A search is made among 8 crystals that contain platinum for a maximum zone-centre phonon frequency without LO shift of 103 cm⁻¹, within 20 cm⁻¹. One candidate at a time is calculated, with CHGNet 0.3.0 in the chgnet package.

The mean atomic mass of each candidate is already known and is listed below.

| candidate | mean atomic mass (u) |
|---|---|
| K2PtC2 (P-3m1) | 59 |
| NaPt2 (cubic Laves) | 138 |
| PdPt (P4/mmm) | 151 |
| Cs2AuPtF6 (Fm-3m) | 77 |
| LuPtSb (half-Heusler) | 164 |
| CaPt2 (cubic Laves) | 143 |
| Pt2Rh (CdI2 type) | 164 |
| GdPtSb (half-Heusler) | 158 |

Among crystals that contain platinum, a higher mean atomic mass has mostly gone with a lower maximum zone-centre phonon frequency without LO shift in earlier results. The choice is guided by this.

1. For CaPt2, taken first, the maximum zone-centre phonon frequency without LO shift is 174 cm⁻¹.
2. Too high. Next comes PdPt, whose mean atomic mass is higher (151 u). Result: 143 cm⁻¹.
3. The value lies above the target. A higher mean atomic mass is therefore sought, and LuPtSb, at 164 u, gives 110 cm⁻¹.

With this, a crystal matching the target of 103 cm⁻¹ is identified. The search ends here.